### A screen of crystals that contain scandium by density

We looked among 11 crystals that contain scandium for one whose density came to 8.22 g/cm³, within 0.20 g/cm³, calculating one candidate after another with MACE-MPA-0+D3(BJ) in MACE. Each candidate's mean atomic mass was already available and is listed below.

```
candidate,structure,mean atomic mass (u)
ScIn2Cu3O6,C2/m,47
ScTaPb2O6,I4/m,74
ScTaNbAlO8,Cm,39
LaSc3O6,Imm2,37
ScGa2InO6,Cm,40
Sc4Al3N7,R-3m,26
ScZnAlO4,Imma,29
Sc3Al2N5,Immm,26
Sc2GaInO6,Cm,37
ScPb2SbO6,Imm2,68
ScNbSiGeO8,I-4m2,31
```

For crystals that contain scandium, earlier results suggested that a higher mean atomic mass usually meant a higher density, so the search followed that lead. First came ScTaPb2O6, and its density turned out to be 9.06 g/cm³. Too high, and the search moved to a lower mean atomic mass, choosing ScPb2SbO6 (68 u), which gave 8.19 g/cm³. With that result, the search had found its crystal after two runs.